**Co3NiSi4 (R3): volume per atom against biaxial strain in the (0001) plane**

The target is a volume per atom of 10.941 Å³ for Co3NiSi4 (R3), within 0.010 Å³. The setting to vary is the biaxial strain in the (0001) plane. Each run uses CHGNet 0.3.0 in the chgnet package. We can run the calculation at -0.75, 0, +0.75 and +1.5 % only.

The calculation at 0 % comes first. It gives 11.005 Å³. So far the value is too high. Since stretching a crystal usually gives it more volume, we move to -0.75 %. The result is 10.940 Å³. The value lies within the tolerance, so we stop. By interpolation, the exact value of 10.941 Å³ lies at about -0.738 %.